Tuning the volume per atom of NaCoO2 (R-3m) through the share of Co replaced by In

Using LDA in CP2K 2026.2, we determine the share of Co replaced by In at which NaCoO2 (R-3m) attains a volume per atom of 8.8 Å³, to within 0.2 Å³. We compute this quantity only at 0, 33.3, 66.7 and 100 %.

The search begins at 33.3 %, which yields 9.9 Å³. This is too high, and a single run does not show which way to go, so we add a second run at 0 %, which gives 8.9 Å³. This result lies within the tolerance, and the search ends.